## Searching crystals of space group R3m for a given Young's modulus

Using PET-MAD-S 1.6 in UPET, I calculate the Young's modulus of one candidate at a time until one of 13 crystals of space group R3m reaches 74.3 GPa, within 10.0 GPa. I start from the volume per atom of each candidate, known from earlier calculations:

<table>
<tr><th>candidate</th><th>volume per atom (Å³)</th></tr>
<tr><td>Si5Sn3</td><td>25.4</td></tr>
<tr><td>ZrNb3WC5</td><td>11.4</td></tr>
<tr><td>CsRbSI3Br3</td><td>37.5</td></tr>
<tr><td>SiSnPb3</td><td>35.7</td></tr>
<tr><td>In4SbAs2P</td><td>29.2</td></tr>
<tr><td>AgInTe2</td><td>34.1</td></tr>
<tr><td>Ga3In2Sb5</td><td>31.4</td></tr>
<tr><td>NaLiBrCl</td><td>21.3</td></tr>
<tr><td>HfSiC2</td><td>13.1</td></tr>
<tr><td>Si3Ge4Pb2C</td><td>22.8</td></tr>
<tr><td>TiWC</td><td>12.5</td></tr>
<tr><td>TaNb3VN5</td><td>10.4</td></tr>
<tr><td>ZrMoCN</td><td>11.3</td></tr>
</table>

Earlier results on crystals of space group R3m link a larger volume per atom to a lower Young's modulus in most cases, and I rely on that when picking candidates.

The first candidate is CsRbSI3Br3. Its Young's modulus comes out as 14.7 GPa.

That is too low, so I turn to a crystal with a smaller volume per atom: AgInTe2, whose volume per atom is 34.1 Å³. It gives 24.9 GPa.

The result lies below the target. Next I take In4SbAs2P, with a smaller volume per atom of 29.2 Å³, and obtain 64.0 GPa.

Fitting a straight line through the two latest results, I estimate a volume per atom of about 27.9 Å³. No remaining crystal is closer than Si5Sn3, with 25.4 Å³, which gives 88.9 GPa.

If the results so far and the search rule are right, the wanted crystal has a volume per atom between 25.4 Å³ and 29.2 Å³. I find no untried candidate in that range, so I end the search here. The closest I got was In4SbAs2P, at 64.0 GPa, against a target of 74.3 GPa.